At what biaxial strain in the (010) plane does W3MoSe4S4 (Pmm2) reach a strain normal to the plane of 0.95 %, to within 0.10 %? Calculations with PET-OMat-S+D3(BJ) in UPET 0.3.1 can settle this. The settings available are -2, -1, +1 and +2 %. No other values can be run.

Starting at +1 %, the run gives -0.50 %. At this point the result is too low. The physics helps here: a crystal that is stretched in a plane usually gets thinner across it. So -1 % is the sensible next step, and it returns 0.49 %. Fitting a straight line to the last two runs suggests -1.9 %. The closest setting on offer is -2 %, and the result is 1.00 %. That is within the tolerance, so the search stops here.